## Picking one of the bismuth-doped crystals by its change in volume per atom

Which of 12 bismuth-doped crystals has a change in volume per atom of 2.005 %, give or take 0.100 %? To answer this, we calculate the change in volume per atom of one candidate after another, using MACE-MPA-0 in MACE. Before starting, we gather the distance to the site's neighbours of each candidate from earlier calculations in the following table.

```
candidate    crystal structure                      defect  mean distance to neighbours (Å)
SiGe3C4                  P-43m  Bi-doped, cell of 32 atoms                           2.2469
AlGaTeS2                  Imm2  Bi-doped, cell of 30 atoms                           2.7426
BeCd2HgSe4                Pmm2  Bi-doped, cell of 32 atoms                           2.7361
Sn2PbTeSe2                P2_1  Bi-doped, cell of 24 atoms                           3.1249
ZrGeO4                  I4_1/a  Bi-doped, cell of 24 atoms                           2.1309
Au5Sn                      R32  Bi-doped, cell of 24 atoms                           3.0662
Re2PbO6                   R-3m  Bi-doped, cell of 27 atoms                           2.3020
TiMn2SnO6                   R3  Bi-doped, cell of 40 atoms                           2.3296
ZrHf2TiSi4                  Pm  Bi-doped, cell of 32 atoms                           2.8262
MgSe                  wurtzite  Bi-doped, cell of 72 atoms                           2.7683
Zn3SeS2                     R3  Bi-doped, cell of 24 atoms                           2.7772
Zn2Cd3Se2S3                 Cm  Bi-doped, cell of 30 atoms                           2.6987
```

Earlier results for bismuth-doped crystals show that those with a larger distance to the site's neighbours mostly have a smaller change in volume per atom, and we use this to guide the choice of candidates.

1. The calculation for Bi-doped Zn3SeS2, our first candidate, yields 3.784 %.
2. The result lies above the target. Following the rule of thumb, we pick a crystal whose distance to the site's neighbours is larger, namely Bi-doped Sn2PbTeSe2 (3.1249 Å), and obtain 0.121 %.
3. Too low. A crystal with a smaller distance to the site's neighbours should bring us closer, so we try Bi-doped ZrHf2TiSi4 with 2.8262 Å, which gives 2.576 %.
4. Too high. A crystal with a larger distance to the site's neighbours should bring us closer, so we try Bi-doped Au5Sn with 3.0662 Å, which gives 1.374 %.

The results collected so far, read together with the rule behind the search, place the distance to the site's neighbours of the wanted crystal between 2.8262 Å and 3.0662 Å. Since no candidate that remains untried has a distance to the site's neighbours in that interval, the search stops here. The nearest value came from Bi-doped ZrHf2TiSi4, which gave 2.576 %.